The target is a Poisson's ratio of 0.2621 for NaCl (rock salt). A deviation of up to 0.0010 is acceptable. We change the share of Cl replaced by I and calculate with PBEsol in Quantum ESPRESSO. Keep in mind that only a few settings are available. They are 0, 25, 50, 75 and 100 %.

At 75 %, the first calculation yields 0.2706. This value is too high. One run does not tell us which way to go. So we make a second run at 100 %, which gives 0.2733. The last step went the wrong way. So we move to the other side, to 25 %. It gives 0.2623. This value lies within the tolerance. The search ends after three runs.

Here are all the runs from this text, one per row, in the order they were made.

| share replaced (%) | Poisson's ratio |
|---|---|
| 75 | 0.2706 |
| 100 | 0.2733 |
| 25 | 0.2623 |